We search 13 crystals of space group C2/m for a mean nearest-neighbour distance of 3.10 Å, within 0.05 Å, calculating one candidate at a time with PET-OMAD-S in UPET. For each candidate, the mean atomic mass is known in advance, as the following table shows.

| candidate | mean atomic mass (u) |
|---|---|
| Al3Sn | 49.91 |
| Y2Sc5N7 | 35.76 |
| Al7GaAs8 | 53.62 |
| Pb4Te3Se | 161.32 |
| MgSb2O6 | 40.42 |
| V2Cd2O7 | 39.88 |
| YSc3In2N6 | 44.79 |
| Ba3Ge2Pb7 | 167.30 |
| Ta5Sb2As2 | 144.23 |
| Sc5Al2N7 | 26.91 |
| Na2CaSnO4 | 33.60 |
| ZrTi3O8 | 30.23 |
| MgZnO2 | 30.42 |

Since earlier results for crystals of space group C2/m show that a higher mean atomic mass mostly comes with a larger mean nearest-neighbour distance, we choose the next candidate with this in mind. MgSb2O6 is calculated first, and its mean nearest-neighbour distance is 1.95 Å. The value is too low. A higher mean atomic mass should help, so we take Ba3Ge2Pb7, whose mean atomic mass is 167.30 u, and obtain 3.17 Å. The linear estimate from the last two results is a mean atomic mass of roughly 160.02 u. Among those left, Pb4Te3Se, at 161.32 u, is nearest, and its calculation gives 3.13 Å. This crystal satisfies the target of 3.10 Å, which ends the search.